### Finding the strain along [110] under uniaxial stress that gives ScPO4 (I4_1/amd) a chosen transverse strain

At which strain along [110] under uniaxial stress does the transverse strain of ScPO4 (I4_1/amd) come to -0.359 %, within 0.050 %? The following runs with PET-OMat-S in UPET settle this. Runs are limited to -1.5, -0.75, +0.75 and +1.5 %, and no other setting can be chosen.

At +1.5 %, the first calculation gives -0.498 %. The next run uses -0.75 %. It was chosen because the value so far is too low and because a crystal that is stretched in one direction usually shrinks across it. The result is 0.249 %. A linear estimate based on the last two runs points to about +1.08 %. At +0.75 %, the closest setting available, we obtain -0.251 %. At this point the search has run out of settings to try. The results for +0.75 % and +1.5 %, which sit next to each other, lie on either side of -0.359 %, but both fall outside the tolerance. We report +0.75 % as the closest, with -0.251 %, and note that linear interpolation would place the target near +1.08 %.